We want the biaxial strain in the (001) plane that brings the density of Ca2Cu6P5 (I4/mmm) to 5.122 g/cm³, to within 0.010 g/cm³. Calculations with PBE in Quantum ESPRESSO are used to find it. Calculations are available only at the following settings: -2, -1, 0, +1 and +2 %.

The search begins with a run at -1 %, which gives 5.215 g/cm³. The next run uses 0 %. It was chosen because the value so far is too high and because stretching a crystal usually lowers its density. The result is 5.153 g/cm³.

We moved in the right direction but are not there yet. Going further, to +1 %, gives 5.100 g/cm³. Since 0 % and +1 % are neighbours and their results enclose 5.122 g/cm³ without either being within the tolerance, no available setting satisfies the criterion. The closest result, 5.100 g/cm³, comes from +1 %. A straight line drawn between the two results meets the target at about +0.6 %.